For WMoS4 (single layer), the question is what biaxial strain in its plane gives an electron affinity of 3.847 eV, within 0.030 eV. Runs at different settings were calculated in GPAW 26.7.0 with HSE06@PBE. The crystal structures used here had been relaxed beforehand with a different method, PBEsol. Only a fixed set of settings is available for the runs, namely -1.5, 0, +1.5 and +3 %.

The first run, at 0 %, gives 3.599 eV. Because the result is too low and the direction is not yet known, a second run is made at −1.5 %. This gives 3.538 eV. This moved away from the target, so the next run goes in the other direction, to +1.5 %. This gives 3.829 eV. The result is within the tolerance, so the search is complete after three runs.